Among 9 crystals with the half-Heusler structure that contain silicon, we seek one whose Young's modulus is 124.08 GPa, to within 2.00 GPa. Runs in SevenNet 0.13.0 with SevenNet-0 give the Young's modulus candidate by candidate.

Each candidate already has a calculated formation energy. The values are these:

```
candidate  formation energy (eV/atom)
CoMoSi                         −0.189
HfCoSi                         −0.720
PdPtSi                         −0.719
NiPtSi                         −0.608
CoSiGe                         −0.312
HfNiSi                         −0.743
CoPtSi                         −0.494
VNiSi                          −0.336
TaNiSi                         −0.421
```

Earlier results for crystals with the half-Heusler structure that contain silicon show a trend: as the formation energy grows, the Young's modulus mostly falls. This trend steers the choice of the next candidate.

We start with PdPtSi. Its Young's modulus comes out as 112.92 GPa. That is too low, so the next candidate has a lower formation energy: HfNiSi, at −0.743 eV/atom. It gives 122.99 GPa. This crystal meets the target of 124.08 GPa. The search ends after two runs.